**Tuning the strain normal to the plane of Pt4Si3Ge (Cmc2_1) by biaxial strain in the (001) plane**

The question addressed is which biaxial strain in the (001) plane brings the strain normal to the plane of Pt4Si3Ge (Cmc2_1) to -1.161 %, within 0.100 %. Answers are obtained from PET-OMAD-S calculations carried out in UPET. Within this study, a crystal can be evaluated at -1, -0.5, +0.5 and +1 % only.

The search begins at +0.5 %, where the result is -0.640 %. So far the value is too high. It is known that a crystal that is stretched in a plane usually gets thinner across it. The search therefore moves to +1 %, and the result is -1.228 %. The result at +1 %, -1.228 %, is sufficiently close to -1.161 %. In total, two runs were needed.